MnAl6 (Cmcm): determination of the biaxial strain in the (001) plane that yields a specified mean nearest-neighbour distance

Calculations with PET-OMAD-S in UPET were used to establish at which biaxial strain in the (001) plane the mean nearest-neighbour distance of MnAl6 (Cmcm) comes to 2.4903 Å, with a tolerance of 0.0010 Å. No settings other than 0, +0.75, +1.5 and +2.25 % are accessible in the calculations.

Starting at 0 % gave 2.4848 Å. As the result is too low and stretching a crystal usually moves its atoms apart, the search was moved accordingly. With +0.75 %, 2.4909 Å was obtained. This is within the tolerance of the target, and the search was ended after two runs.